For Cs2O (R-3m), the share of Cs replaced by Rb is varied until the calculated volume per atom equals 33.24 Å³ within 0.20 Å³. All runs use PBEsol in GPAW 26.7.0. Only the following settings can be evaluated: 0, 25, 62.5 and 87.5 %.

At 0 %, the initial run gives 33.81 Å³.
The first run used the setting at one end of the available range, and its result was too high. Only settings on one side therefore remain, and the next run uses 62.5 %. It gives 32.52 Å³.
Drawing a straight line through the two most recent results gives an estimate of about 28 %. At 25 %, the nearest setting available, the value is 33.24 Å³.
This meets the tolerance, and the search is complete after three runs.